The aim of this part was to find the strain along [11-20] under uniaxial stress at which the minimum direct gap of Li2ZrN2 (P-3m1) reached 3.390 eV, within 0.006 eV. To answer this, calculations were run with G0W0@PBEsol in VASP 6.6.1. The atomic positions and cell shapes came from an earlier relaxation with PBEsol. Runs were possible only at the settings -1, 0, +1 and +2 %, so the calculations were limited to these values.

I started at 0 %, which gave 3.361 eV.

The value was below the target. Since one run could not show the direction, a second run was made at −1 %, which gave 3.269 eV.

Going the other way, the next run was made at +2 %. It gave 3.394 eV.

This met the target of 3.390 eV within the tolerance, so the search was complete.